**The band gap of crystals of space group Cm that contain nitrogen and the search for a set value**

We have 10 crystals of space group Cm that contain nitrogen. We want one whose band gap is 3.301 eV, give or take 0.100 eV. The band gap comes from PBE calculations in SIESTA, one crystal after another. The crystal structures were relaxed beforehand with PBEsol.

For every candidate, we already know the mean atomic mass:

```
candidate	mean atomic mass (u)
Zr2Ti3MoN6	42.17
Hf2Ti3VN6	52.96
Hf2Ti3NbN6	56.46
YSc2In3N6	50.61
GaInN2	53.14
Sc3Al5N8	23.86
Mg2Be4PN3	15.77
Hf2Ti3TaN6	63.80
CrMoN2	43.99
Y3AlSi6N8O6	27.93
```

For crystals of space group Cm that contain nitrogen, a higher mean atomic mass mostly means a smaller band gap. We use this to choose the next candidate. We calculate Hf2Ti3TaN6 first. It gives 0.000 eV. This is too low. So the next crystal should have a lower mean atomic mass. We take Sc3Al5N8, with mean atomic mass 23.86 u. It gives 3.321 eV. The result is within the tolerance of the target. We have found the crystal.